The aim is to find, among 10 crystals that contain selenium, one whose minimum direct gap is 1.29 eV within 0.07 eV. Candidates are done one at a time, with LAK in VASP 6.6.1. Before these calculations, all crystal structures had been relaxed with r2SCAN+rVV10.

For all candidates the mean atomic mass is known in advance.

| candidate | structure | mean atomic mass (u) |
|---|---|---|
| Se2C | Pa-3 | 56.65 |
| Sn3Bi6Te11Se | Cm | 147.27 |
| GeSeS | P6_3mc | 61.22 |
| Ge2Sn2Se3S | Pm | 81.46 |
| W2TeSe3 | P3m1 | 122.03 |
| Se2C | Pna2_1 | 56.65 |
| Sn3Sb6Te11Se | Cm | 122.35 |
| PtSeS | P6_3mc | 102.04 |
| Se2C | Pbcn | 56.65 |
| CdPbSeS | R3m | 107.66 |

The candidates are crystals that contain selenium. In earlier results for such crystals, a higher mean atomic mass mostly went with a smaller minimum direct gap. This rule guides the search.

The first calculation, for Sn3Bi6Te11Se, gives 0.84 eV. The result lies below the target. Next is Sn3Sb6Te11Se, with a lower mean atomic mass of 122.35 u. It gives 0.43 eV. The rule of thumb fails for Sn3Sb6Te11Se, since the result moved away from the target. More than the mean atomic mass plays a role. The search goes on. We fell short, so the next pick has a lower mean atomic mass. That is Ge2Sn2Se3S, with 81.46 u, giving 1.32 eV. This is the crystal that was sought. The search ends.